To find which of 9 crystals that contain iron reaches a formation energy of -1.351 eV/atom (within 0.040 eV/atom), I calculated candidates one after the other using PBE in the unnamed code. I have listed the mean nearest-neighbour distance for every candidate below, as known from earlier calculations.

| candidate | structure | mean nearest-neighbour distance (Å) |
|---|---|---|
| MnFe2Pt | Pmm2 | 2.57 |
| MnFeNi | Fmm2 | 2.47 |
| NaFeAsO4 | Pnma | 1.86 |
| FeNiPdPt | Pmmm | 2.66 |
| FeCo2Si | Heusler | 2.44 |
| La2Fe3Ru3Si4 | P2/m | 2.51 |
| Fe2NiPdPt2 | P1 | 2.60 |
| FeAgC2O6 | R-3 | 1.49 |
| Fe7Co4Pt3 | P4/mmm | 2.54 |

The guide here was a trend from earlier results for crystals that contain iron, in which a larger mean nearest-neighbour distance mostly comes with a higher formation energy. I started with La2Fe3Ru3Si4, which gave -0.541 eV/atom. That is too high, so the next candidate needed a smaller mean nearest-neighbour distance: NaFeAsO4, with 1.86 Å. It gave -1.326 eV/atom. That matches the target of -1.351 eV/atom, so the search among the crystals ended here after two runs.